Which of the crystals that contain tellurium has the wanted effective electron mass

We search 13 crystals that contain tellurium for one with an effective electron mass of 0.333 mₑ. A deviation of up to 0.020 mₑ is accepted. Each candidate is calculated in turn with PBEsol in ABINIT 10.8.3. For each candidate, earlier calculations provide the band gap. The table collects these values.

<table>
<tr><th>candidate</th><th>band gap (eV)</th></tr>
<tr><td>Zn4TeSe3 (P-43m)</td><td>0.99</td></tr>
<tr><td>Na2Te (antifluorite)</td><td>2.01</td></tr>
<tr><td>KInTe2 (I4/mcm)</td><td>0.90</td></tr>
<tr><td>Mg5Te4Se (I-4)</td><td>2.29</td></tr>
<tr><td>Li2SnTeO6 (R3)</td><td>1.85</td></tr>
<tr><td>ZnTe (zinc blende)</td><td>1.25</td></tr>
<tr><td>Pb2TeS (Pmm2)</td><td>0.33</td></tr>
<tr><td>P2Te2O9 (Cc)</td><td>3.61</td></tr>
<tr><td>BeTe (zinc blende)</td><td>1.83</td></tr>
<tr><td>ZnCdTe2 (R3m)</td><td>0.71</td></tr>
<tr><td>NaLiGeTeO6 (R3)</td><td>3.01</td></tr>
<tr><td>Mg4TeS3 (Pm-3m)</td><td>1.74</td></tr>
<tr><td>BaTe (rock salt)</td><td>1.39</td></tr>
</table>

Earlier results for crystals that contain tellurium show a pattern. Those with a larger band gap mostly have a larger effective electron mass. This guides our choice among them. The first candidate is Li2SnTeO6. Its effective electron mass comes out at 0.469 mₑ. Since the result is too high, the next candidate has a smaller band gap. It is Mg4TeS3, whose band gap is 1.74 eV. The calculation gives 0.289 mₑ. This is below the target. A larger band gap should help. BeTe has a band gap of 1.83 eV, and its result is 0.332 mₑ. The result lies within the tolerance. So this is the crystal sought.